Search among crystals that contain oxygen for a target mean nearest-neighbour distance

Calculations with SevenNet-0+D3(BJ) in SevenNet 0.13.0 were made, one candidate at a time, to find which of 12 crystals that contain oxygen had a mean nearest-neighbour distance of 1.934 Å within 0.020 Å. For all candidates the mean atomic mass was known in advance:

```
candidate	structure	mean atomic mass (u)
ScAsO4	I4_1/amd	31
Ba2TaBiO6	R-3	76
BaSrTi2O6	R3m	42
ScInSiGeO7	P1	34
HfO2	I4_1/amd	70
Ce2HfO6	P-3m1	62
LuAlO3	R3c	50
TaNbBi2O8	P2	68
Hf2N2O	I4/mmm	80
TaNbGa2O8	P2	45
Al3InO6	R3	29
LiTaO3	R-3c	47
```

Earlier results for crystals that contain oxygen showed that those with a higher mean atomic mass mostly had a larger mean nearest-neighbour distance. This guided the choice of candidates. The search began with Ce2HfO6, which gave 2.241 Å. This was too high, so a crystal with a lower mean atomic mass came next: Al3InO6, whose mean atomic mass was 29 u. It gave 1.899 Å. By a straight line through the last two points, the target lay at a mean atomic mass of about 32 u. Among the remaining candidates ScAsO4 was nearest (31 u) and gave 1.783 Å. Against the rule of thumb, ScAsO4 took the result further from the target. The mean atomic mass was clearly not the only factor, and the search continued. Since the value fell short of the target, LuAlO3, with its higher mean atomic mass of 50 u, was taken next, giving 1.937 Å. This was the crystal that was sought, and the search stopped after four runs.